The question here is at which biaxial strain in the (110) plane the density of LaInAg2 (Heusler) reaches 8.39 g/cm³, within 0.02 g/cm³. I answered it with vdW-DF-C09 calculations in SIESTA 5.4.2. I should say that runs are possible at -1.5, 0, +1.5 and +3 % and at nothing in between.

At 0 %, the first calculation gave 8.64 g/cm³. The value so far is too high. Since stretching a crystal usually lowers its density, the next setting belongs on the side that corrects this, so I tried +3 %, which gives 8.38 g/cm³. This result is close enough to 8.39 g/cm³, so no further runs are needed. The search took two runs in total. Interpolating between the runs, exactly 8.39 g/cm³ would be reached at about +2.88 %.